**Finding the strain along [0001] under uniaxial stress that gives Sr3V2O8 (R-3m) the wanted volume per atom**

In this exercise, the strain along [0001] under uniaxial stress is varied until the volume per atom of Sr3V2O8 (R-3m) lies within 0.006 Å³ of 13.952 Å³. The volume per atom is calculated with PBEsol in VASP. The settings that can be run are -1.2, 0, +1.2 and +2.4 %, and nothing in between.

A first calculation at +1.2 % yields 13.911 Å³. So far the result is too low, and it is known that stretching a crystal usually gives it more volume. The search therefore continues with +2.4 % and obtains 13.956 Å³. The target of 13.952 Å³ is now met within the tolerance, and the search is complete. An interpolated setting for exactly 13.952 Å³ would be about +2.29 %.